We want to find, among 10 crystals of space group Fmm2 that contain silicon, one with a density of states near the Fermi level of 0.732 states/eV per atom (within 0.008 states/eV per atom). Each candidate is calculated in turn using PBEsol in the unnamed plane-wave code.

From earlier calculations, the mean nearest-neighbour distance of each candidate is already known:

```
candidate,mean nearest-neighbour distance (Å)
V3WSi2,2.45
ZrTa3Si2,2.62
ZrTa2MoSi2,2.60
Ti3MoSi2,2.54
HfTa3Si2,2.61
Zr3MoSi2,2.67
Ta3WSi2,2.57
TiTa3Si2,2.58
ZrHfTa2Si2,2.65
ZrTa2NbSi2,2.62
```

Among crystals of space group Fmm2 that contain silicon, the earlier results show a trend: a larger mean nearest-neighbour distance mostly comes with a lower density of states near the Fermi level. This tells us where to look.

The first candidate, TiTa3Si2, gives 0.610 states/eV per atom. Since the result is too low, I moved to a crystal with a smaller mean nearest-neighbour distance, namely Ti3MoSi2 (2.54 Å), which gives 0.761 states/eV per atom. The linear estimate from the last two results is a mean nearest-neighbour distance of roughly 2.55 Å. Ta3WSi2, with 2.57 Å, is the closest of those left, and its result is 0.733 states/eV per atom. With this result the crystal counts as a match for 0.732 states/eV per atom, and no further candidates need to be checked.